This search goes through 12 crystals that contain boron looking for a minimum optical phonon frequency of 157.1 cm⁻¹ within 10.0 cm⁻¹. The minimum optical phonon frequency of each candidate comes from a separate PBE calculation in GPAW 26.7.0. The table below lists the bulk modulus of each candidate, taken from earlier calculations.

| candidate | structure | bulk modulus (GPa) |
|---|---|---|
| AlBSb2 | P-4m2 | 66.01 |
| ZrAlB4 | Pmmm | 217.93 |
| ZrHfB2 | P4/mmm | 167.61 |
| InBAs2 | P-4m2 | 74.96 |
| TaB2 | P6/mmm | 304.80 |
| AlBBiAs | P3m1 | 66.08 |
| GaB2P3 | P3m1 | 115.45 |
| GaBSbAs | R3m | 75.27 |
| AlGaBAs3 | P3m1 | 75.75 |
| InB3P4 | P-43m | 117.74 |
| AlBN2 | P3m1 | 242.84 |
| FeCoB2 | Amm2 | 300.70 |

Previous results for crystals that contain boron show minimum optical phonon frequency mostly increasing with bulk modulus, so the candidates are chosen with that in mind.

For AlBN2, the first candidate, we get 302.9 cm⁻¹. We need to come down, so we try InB3P4, whose bulk modulus of 117.74 GPa is lower. The calculation gives 129.1 cm⁻¹. The result is below the target. Next is ZrHfB2, whose bulk modulus is higher at 167.61 GPa, and it comes out at 140.9 cm⁻¹. From the last two results, a linear estimate gives a bulk modulus of about 236.08 GPa. ZrAlB4, at 217.93 GPa, is the closest remaining candidate, and the calculation gives 151.0 cm⁻¹. That matches 157.1 cm⁻¹ within the tolerance, so this crystal is the one, found after four runs.